**A crystal with a chosen density of states near the Fermi level, picked from crystals that contain strontium**

This entry searches 10 crystals that contain strontium for one with a density of states near the Fermi level of 0.7 states/eV per atom, within 0.1 states/eV per atom. Candidates are calculated one by one with revPBE in GPAW. The crystal structures come from an earlier relaxation with PBEsol. Candidates and their known mean atomic mass:

<table>
<tr><th>candidate</th><th>mean atomic mass (u)</th></tr>
<tr><td>SrCaMn2O5 (Pmmm)</td><td>35.3</td></tr>
<tr><td>BaSrRh2O6 (P4/mmm)</td><td>52.7</td></tr>
<tr><td>SrBi (Cmcm)</td><td>148.3</td></tr>
<tr><td>BaSrZr2Te6 (P-6m2)</td><td>117.3</td></tr>
<tr><td>Sr2TiRuO6 (P4/mmm)</td><td>42.0</td></tr>
<tr><td>BaSrMn2O5 (Pmmm)</td><td>46.1</td></tr>
<tr><td>Sr2FeCuO6 (Fm-3m)</td><td>39.1</td></tr>
<tr><td>Sr2VSbO6 (P4/mmm)</td><td>44.4</td></tr>
<tr><td>BaSrIr2O6 (P4/mmm)</td><td>70.5</td></tr>
<tr><td>SrAl4 (I4/mmm)</td><td>39.1</td></tr>
</table>

For crystals that contain strontium, mean atomic mass and density of states near the Fermi level mostly rise together: a higher mean atomic mass, a higher density of states near the Fermi level. This guides which candidate comes next.

Run 1 is Sr2TiRuO6. Its density of states near the Fermi level comes out as 0.4 states/eV per atom.

The result is below the target. BaSrIr2O6 has a higher mean atomic mass (70.5 u) and is tried next. It gives 0.8 states/eV per atom.

This crystal meets the target. Done.